Among 10 crystals that contain vanadium, the one with a minimum direct gap of 1.899 eV, within 0.080 eV, was sought. The minimum direct gap was calculated for one candidate at a time at the SCAN level with VASP 6.6.1. The crystal structures had been relaxed beforehand with r2SCAN. The table below summarizes the mean atomic mass of the candidates, which was known prior to the search.

| candidate | structure | mean atomic mass (u) |
|---|---|---|
| Ta3VSe10 | Amm2 | 98.82 |
| V2CdO6 | C2/m | 34.48 |
| VGaO4 | C2/m | 30.78 |
| V2O5 | P2_1/c | 25.98 |
| Ta2NbVO10 | Pm | 47.55 |
| Mg2VInO6 | Cc | 31.04 |
| K2TaVO6 | P4/mmm | 40.61 |
| BiVO4 | I4_1/a | 53.99 |
| NbVIr2O8 | Cmm2 | 54.69 |
| VBiSe4 | Cmcm | 95.97 |

Earlier results for crystals that contain vanadium show that those with a higher mean atomic mass mostly have a smaller minimum direct gap. This trend was used to guide the choice of candidates.

The first candidate was NbVIr2O8, for which a minimum direct gap of 0.550 eV was obtained. This result is too low, so a crystal with a lower mean atomic mass was chosen next: V2O5, whose mean atomic mass is 25.98 u. It gave 1.941 eV. Agreement within the tolerance was thereby obtained, and the search among the crystals was ended after two runs.